Screening crystals of two elements by their elastic constant C11

The target is an elastic constant C11 of 249.03 GPa, with a tolerance of 8.00 GPa. There are 9 crystals of two elements to choose from. We calculate them one at a time, with SCAN in VASP.

Before we start, let us look at what is known. Earlier calculations provide the mean nearest-neighbour distance of each candidate. The table lists them.

```
candidate,structure,mean nearest-neighbour distance (Å)
MgAg,CsCl type,2.834
TiO2,P4_2/mnm,1.950
CuPd,CsCl type,2.568
InSe,rock salt,2.929
CaCl2,fluorite,2.892
SnSe,rock salt,3.001
SnTe,rock salt,3.170
HfN,rock salt,2.247
InS,rock salt,2.812
```

Here is a useful pattern from earlier results. Among crystals of two elements, the elastic constant C11 is mostly lower when the mean nearest-neighbour distance is larger. This guides the search.

The first candidate is CaCl2. Its elastic constant C11 comes out as 97.01 GPa. This falls short of the target. Next we look for a smaller mean nearest-neighbour distance. We take CuPd, whose mean nearest-neighbour distance is 2.568 Å. It yields 210.19 GPa. The result is below what we want. We turn to HfN, which has a smaller mean nearest-neighbour distance of 2.247 Å. Its calculation gives 636.02 GPa. This search ends without finding the wanted crystal. The results so far narrow the mean nearest-neighbour distance down to a range. The search rule narrows it in the same way. That range runs from 2.247 Å to 2.568 Å. No untried candidate has a mean nearest-neighbour distance inside it. The closest we came was CuPd, at 210.19 GPa.